# Finding the share of Cd replaced by Mg that gives Cd (hcp) the wanted density

This entry searches for the share of Cd replaced by Mg at which the density of Cd (hcp) is 1.6 g/cm³, allowing 0.4 g/cm³. PET-OMAD-S calculations in UPET supply the values. For reference, the settings that can be run are 0, 66.7, 83.3 and 100 %. Values in between cannot be computed directly.

At 83.3 % the result is 3.0 g/cm³.

That is higher than wanted. A second run at 66.7 %, to find the direction, gives 4.3 g/cm³.

That moved away from the target. Going the other way, to 100 %, gives 1.8 g/cm³.

This meets the target of 1.6 g/cm³ within the tolerance, which ends the search.